# A step-by-step screen of crystals of space group P-1 for a wanted mean nearest-neighbour distance

The task is to pick out, from 11 crystals of space group P-1, one that has a mean nearest-neighbour distance of 2.4278 Å within 0.0600 Å. We calculate the mean nearest-neighbour distance for a single candidate at a time with PET-OMat-S+D3(BJ), run in UPET. The following table lists the candidates together with their mean atomic mass, which is already known.

```
candidate       mean atomic mass (u)
Na4TeO5                        29.96
CuSnH12N2O6                    14.47
Ba4ZrHf3S12                    78.04
PdH12C12N2Cl4                  13.95
Re3Te2Se2Br                   131.46
PtH12C12N2Cl4                  16.81
NbSeSBr2                       72.75
RbIn2AgBr8                     88.52
Bi4Sb2Te3Se4S2                122.82
NiH12C12N2Cl4                  12.41
SrV2P4O14                      25.59
```

For crystals of space group P-1, earlier results suggest that a higher mean atomic mass usually goes together with a larger mean nearest-neighbour distance. This gives us a useful hint about which candidate to try next.

We begin with PtH12C12N2Cl4, whose mean nearest-neighbour distance comes out as 1.2999 Å.

That falls short of the target, so we move to a higher mean atomic mass and calculate RbIn2AgBr8 (88.52 u). The result is 2.7269 Å.

From a linear estimate based on the last two results, the target lies at a mean atomic mass of about 73.49 u. Among those left, NbSeSBr2 is nearest (72.75 u) and gives 2.4666 Å.

This crystal therefore meets the target of 2.4278 Å within the tolerance, and the search stops after three runs.